The biaxial strain in the (0001) plane is sought at which the mean nearest-neighbour distance of InFe3O6 (R3) reaches 1.976 Å, within 0.002 Å. This is answered by calculations with PBEsol in GPAW. The runs are limited to -1.5, 0, +1.5 and +3 %.

First, +1.5 % is tried. It gives 1.962 Å. +3 % is chosen next. The reason is that the current value is too low and stretching a crystal usually moves its atoms apart. The run at +3 % gives 1.976 Å. This lies within the tolerance of the target. The search is finished after two runs.